Which crystal should we pick? The candidates are 14 crystals that contain aluminium. The goal is a formation energy of −0.57 eV/atom, within 0.10 eV/atom. We compute the formation energy of each candidate separately, with MACE-MPA-0 in MACE.

The table below lists the volume per atom for each candidate. These values come from earlier calculations.

```
candidate           volume per atom (Å³)
AlB5N6 (P3m1)                        6.7
Ca2AlAgTe4 (I-42m)                  38.3
YTiAl2O6 (R32)                       9.9
Al2Ni (P-62m)                       13.3
BaZrAl2O6 (P4/mmm)                  10.9
AlCu5Hg2 (I4/mmm)                   14.7
Al4As3P (P-43m)                     22.6
Y4AlPd4Bi (P4/m)                    22.6
YAl3O6 (R3)                          9.9
LaAl2P (P6_222)                     21.8
Al7NiCu4 (Pmmm)                     15.8
YScAl2N4 (P1)                       11.4
Al3SbAsP (Cm)                       24.2
Al2FeCo4Mo (R-3m)                   12.1
```

We can use a trend seen in crystals that contain aluminium. Those with a larger volume per atom mostly have a higher formation energy.

First up: Al3SbAsP. We get a formation energy of −0.40 eV/atom. Too high, so the next pick has a smaller volume per atom. That is Al4As3P, at 22.6 Å³, and it comes out at −0.52 eV/atom. This crystal is the one we were looking for.